**Selecting by Grüneisen parameter among crystals of space group Pm-3m that contain carbon**

The task is to identify, from 9 crystals of space group Pm-3m that contain carbon, a crystal whose Grüneisen parameter equals 1.36 within 0.02. I proceed candidate by candidate, calculating the Grüneisen parameter with PBEsol in VASP.

Earlier calculations provide the shear modulus of every candidate, and I collect them here.

| candidate | shear modulus (GPa) |
|---|---|
| Sc3AlC | 87.75 |
| Ti3InC | 99.90 |
| Ti3CdC | 108.66 |
| Zr4C3N | 183.03 |
| Y3SnC | 67.49 |
| Sc3PbC | 82.87 |
| Sc3InC | 87.77 |
| Hf4C3N | 204.84 |
| Ti4C3N | 207.10 |

To choose among the candidates, I rely on a trend seen in earlier results for crystals of space group Pm-3m that contain carbon: where the shear modulus is higher, the Grüneisen parameter is mostly larger as well. For Y3SnC, the first candidate, I obtain 1.32. As the value is too low, I went on to Sc3PbC, whose shear modulus of 82.87 GPa is higher. The calculation gives 1.36. I stop here, since this crystal meets the target of 1.36.